**Which pressure gives YOs2ReSi2 (Cmmm) the wanted change in volume per atom**

Search for YOs2ReSi2 (Cmmm): at what pressure is the change in volume per atom equal to −2.604 %, within 0.100 %? Each run is a PBE calculation in VASP. Runs are available only at 1.5, 3, 4.5 and 6 GPa.

Starting at 3 GPa gives −1.345 %.

This is above the target. To find the direction, a second run is made at 1.5 GPa. It gives −0.685 %.

A straight line through the two latest runs meets the target at about 5.9 GPa. At 6 GPa, the nearest setting, the run gives −2.596 %.

This meets the target of −2.604 %. No further runs.